Search among crystals of space group Cm for a target volume per atom

Target: a volume per atom of 10.763 Å³ (within 0.600 Å³) among 14 crystals of space group Cm. Candidates are calculated one at a time with rev-vdW-DF2 using Quantum ESPRESSO.

The mean atomic mass is already known for each candidate:

```
candidate	mean atomic mass (u)
GaInS2	62.2
Mo4TeSe7	88.7
NbMoS4	52.8
W3SeS5	87.9
HfCu2SnO4	61.0
ReMoTe4	132.1
GaInSe2	85.6
GaInTe2	109.9
Ge8Te3SeS4	73.2
NbWSe4	98.8
AlIn3Se4	85.9
W2SeS3	90.5
Ge7SnSe8	78.7
Cu3GeO4	40.9
```

Earlier results for crystals of space group Cm show that those with a higher mean atomic mass mostly have a larger volume per atom. This trend guides the choice of candidates, and it applies only to crystals of space group Cm.

A first calculation for AlIn3Se4 yields 28.531 Å³.

The result exceeds the target. Next is Cu3GeO4, whose mean atomic mass is lower at 40.9 u, and it gives 11.094 Å³.

This matches the target of 10.763 Å³ within the tolerance, so the crystal is the one looked for.